The aim of this search is to find which of 16 crystals of space group Imm2 has a Debye temperature of 427.5 K, within 20.0 K. The Debye temperature is calculated with PBEsol in the unnamed code for one candidate at a time. Earlier calculations give the volume per atom for each candidate, as shown in the following table.

```
candidate	volume per atom (Å³)
Ti2RuMoN2	11.378
GaIn4As2P3	25.350
Zr3Mn3Ir3Si2Ge	14.235
Ge2SnC3	13.135
SrHf2PbO6	13.642
Be4HgSe4S	18.298
TiVGe2	14.862
TiTaNbC3	10.640
TiZn2Ni2SiO8	9.913
TiWO4	16.045
AlInBSb3	26.695
CuSi2P3	17.678
Zn4BeTe2Se3	23.328
HfAu7Pt	17.106
Be4CdSe4S	18.214
In2BSb3	28.049
```

Earlier results for crystals of space group Imm2 indicate that a larger volume per atom mostly goes together with a lower Debye temperature. The choice of candidates was based on this.

For Ge2SnC3, the first candidate, the Debye temperature is 617.4 K. With the result too high, Be4HgSe4S is chosen next for its larger volume per atom of 18.298 Å³. It gives 350.9 K. A linear estimate from the two most recent results places the target near a volume per atom of 16.814 Å³. Among the crystals left, HfAu7Pt, with 17.106 Å³, is closest and yields 150.1 K. The result for HfAu7Pt moved away from the target, contrary to the rule of thumb, which shows that the volume per atom is not the only factor. The search nevertheless continues. With the result too low, SrHf2PbO6 is chosen next for its smaller volume per atom of 13.642 Å³. It gives 413.7 K. Since this lies within the tolerance, the crystal in question is the one sought, and the search stops after four runs.